Using PBEsol as run in the unnamed code, calculations are performed for InTe (rock salt) at several values of the pressure until its lattice parameter a lies within 0.01 Å of 5.92 Å. The calculations are possible at the settings 0, 2, 4, 6 and 8 GPa and at no others.

Starting at 0 GPa, the calculation returns 6.16 Å.

So far the value is too high. Since pressure usually shortens the lattice parameters, the next setting should lie on the side that corrects this, and 2 GPa was chosen. It gave 6.08 Å.

The last two runs define a straight line that crosses the target at about 6.0 GPa. Of the available settings, 6 GPa is closest, and it yields 5.96 Å.

By a linear estimate from the two most recent runs, the target lies at about 7.3 GPa. The calculation at the nearest available setting, 8 GPa, gives 5.92 Å.

The value now agrees with the target of 5.92 Å within the tolerance, and the search is complete after four runs.